So here's the problem: for Na2NbCuO4 (P-6m2), what pressure gives a lattice parameter c of 10.004 Å, to within 0.030 Å? We'll work it out with MACE-MPA-0 calculations in MACE. We can only run the calculation at a fixed set of settings, namely 0, 1.5, 3 and 6 GPa.

At 0 GPa, the first calculation comes out at 10.173 Å. The value so far is too high. We know that pressure usually shortens the lattice parameters, so the next setting should lie on the side that corrects this. That points to 3 GPa, which gives 9.798 Å.

A linear estimate from the last two points puts the target near 1.4 GPa. So we go to 1.5 GPa, the closest available setting, and get 9.997 Å. That meets the target of 10.004 Å within the tolerance. The search took three runs in total.